### Setting the density of Ga3AlAs4 (P-4m2) by adjusting the biaxial strain in the (001) plane

The question here is at which biaxial strain in the (001) plane the density of Ga3AlAs4 (P-4m2) reaches 4.767 g/cm³, to within 0.009 g/cm³. We answer it with PBEsol calculations in GPAW 26.7.0. The set of possible runs is fixed: -1, 0, +1 and +2 %.

The first run, at -1 %, gives 4.885 g/cm³. The value so far is too high. Since stretching a crystal usually lowers its density, the next run moves to +1 %, which gives 4.784 g/cm³. The direction was right but the step too short. A run further on, at +2 %, gives 4.738 g/cm³. The target of 4.767 g/cm³ sits between the values for the adjacent settings +1 % and +2 %, and neither lies within the tolerance. The search therefore stops with no setting found. The best of the two is +1 %, at 4.784 g/cm³, and linear interpolation suggests the target would be reached at about +1.4 %.

The runs mentioned on this page are tabulated below in the sequence they were done.

| strain (%) | density (g/cm³) |
|---|---|
| -1 | 4.885 |
| 1 | 4.784 |
| 2 | 4.738 |